**Screening bromine-doped crystals by change in volume per atom**

The search asks which of 10 bromine-doped crystals has a change in volume per atom of 2.205 %, within 0.200 %. The change in volume per atom is calculated with r2SCAN in the unnamed plane-wave code, one candidate at a time.

For each candidate, the distance to the site's neighbours is already available from earlier calculations and is collected in the table that follows.

| candidate | crystal structure | defect | mean distance to neighbours (Å) |
|---|---|---|---|
| ZnCd3HgSe5 | Cm | Br-doped, cell of 40 atoms | 2.92 |
| Cd3SeS2 | I-4m2 | Br-doped, cell of 30 atoms | 2.88 |
| MgZnSe2 | R-3m | Br-doped, cell of 52 atoms | 2.89 |
| Ga2CuAsSe2 | I-4m2 | Br-doped, cell of 30 atoms | 2.69 |
| CdSe | rock salt | Br-doped, cell of 32 atoms | 2.97 |
| BaTiO3 | R3m | Br-doped, cell of 35 atoms | 2.49 |
| LiH3C3N3ClO3 | R3m | Br-doped, cell of 56 atoms | 2.17 |
| InTe | I4/mcm | Br-doped, +1% biaxial strain in the (001) plane, cell of 32 atoms | 2.82 |
| CuBS2 | I-42d | Br-doped, cell of 32 atoms | 2.26 |
| Ba5Ta4O15 | P-3m1 | Br-doped, cell of 24 atoms | 2.56 |

Among bromine-doped crystals, earlier results indicate that a larger distance to the site's neighbours mostly goes with a smaller change in volume per atom, so the search was steered by the distance to the site's neighbours of each candidate.

The search starts with Br-doped Ba5Ta4O15, whose change in volume per atom comes out at 7.429 %. That result is too high, so the next candidate is a crystal with a larger distance to the site's neighbours: Br-doped CdSe, whose distance to the site's neighbours is 2.97 Å. It gives 0.951 %. A straight line through the last two results puts the target at a distance to the site's neighbours of about 2.89 Å. Of the candidates left, Br-doped MgZnSe2 comes closest, with 2.89 Å, and gives 0.774 %. The result for Br-doped MgZnSe2 moved away from the target, against the rule of thumb, which shows that the distance to the site's neighbours is not all that matters. The search continues from here. To bring the value up, the search turns to Br-doped Ga2CuAsSe2, which has a smaller distance to the site's neighbours of 2.69 Å. Its result is 2.108 %. With this the search ended, since this crystal meets the target of 2.205 %, after four runs in total.